Calculations with PET-MAD-S 1.6 in UPET were run on 12 crystals with the rock-salt structure, one at a time, to find one whose maximum zone-centre phonon frequency without LO shift reached 175 cm⁻¹ within 20 cm⁻¹. Earlier calculations had given the bulk modulus for every candidate. These values are listed below.

| candidate | bulk modulus (GPa) |
|---|---|
| LaSb | 46.82 |
| TaC | 255.68 |
| LiCl | 35.17 |
| ZrAs | 107.84 |
| TiN | 252.29 |
| LuN | 166.50 |
| PbTe | 38.40 |
| InSe | 51.95 |
| AlAs | 87.00 |
| TaN | 291.21 |
| CdO | 148.28 |
| GaP | 97.69 |

Guide for the choice: in earlier results for crystals with the rock-salt structure, those with a higher bulk modulus mostly also had a higher maximum zone-centre phonon frequency without LO shift.

Started with LaSb, which gave 112 cm⁻¹. To bring the value up toward the target, a higher bulk modulus was tried: AlAs, at 87.00 GPa, which gave 192 cm⁻¹. The value fell within the tolerance, so the search ended with this crystal.